Determination of the share of P replaced by Sb yielding a specified formation energy for AlGa7As5P3 (Pm)

Calculations with PET-MAD-S 1.6 in UPET 0.3.1 were used to find the share of P replaced by Sb at which AlGa7As5P3 (Pm) attains a formation energy of -0.44 eV/atom, within 0.01 eV/atom. Only the values 0, 33.3, 66.7 and 100 % can be sampled in the calculations.

The search was begun at 66.7 %, where -0.39 eV/atom was obtained. The result exceeds the target. Since one run cannot indicate the direction, a further run was made at 0 %, which yielded -0.49 eV/atom. A straight line through the last two runs reaches the target at about 33 %. The nearest available setting, 33.3 %, gave -0.44 eV/atom. This result is within the tolerance, so the search was concluded.